Find the biaxial strain in the (001) plane that brings the volume per atom of Fe5Ni3Pt2 (P4/mmm) to 11.938 Å³ within 0.010 Å³. Calculations use PBEsol in VASP 6.6.1. We may carry out runs at -1, -0.5, 0, +0.5 and +1 % and at no intermediate or additional settings.

We start at 0 % and obtain 11.915 Å³. At present the value is too low. It is known that stretching a crystal usually gives it more volume, so the search moves to +1 %. This gives 12.020 Å³.

The results at 0 % and +1 % bracket the target. At +0.5 %, between them, we obtain 11.971 Å³. So no available setting reaches 11.938 Å³ within the tolerance: 0 % and +0.5 % are neighbours whose results lie on either side of it. We settle on 0 %, the closer of the two, with 11.915 Å³. By linear interpolation the target corresponds to about +0.21 %.